## Finding the strain along [100] under uniaxial stress at which Mn3CuAu2Sn2 (Amm2) reaches a target mean nearest-neighbour distance

The mean nearest-neighbour distance of Mn3CuAu2Sn2 (Amm2) depends on the strain along [100] under uniaxial stress. Using vdW-DF-C09 in SIESTA, we search for the setting that brings it to 2.7449 Å, within 0.0020 Å. Only the settings -1, 0, +1 and +2 % can be used in the calculations.

At 0 %, the calculation yields 2.7339 Å.

The value obtained so far is too low. Since stretching a crystal usually moves its atoms apart, the next run uses +1 %, which gives 2.7459 Å. With this value the target of 2.7449 Å is met within the tolerance, and the search is finished.